To find the thickness of a film with (11-20) faces at which the density of states near the Fermi level of HfTaNbC3 (P3m1) comes to 0.346 states/eV per atom within 0.006 states/eV per atom, we ran PBEsol calculations in the unnamed code. Only the settings 4.8, 6.4, 8 and 9.5 Å were available for the runs.

The search began at 8 Å. The result was 0.359 states/eV per atom. The value was above the target. Since the direction was not yet known, we tried 4.8 Å next and got 0.601 states/eV per atom. This moved away from the target. We went to the other side, to 9.5 Å, and got 0.344 states/eV per atom. With that, the target was met and the search was closed.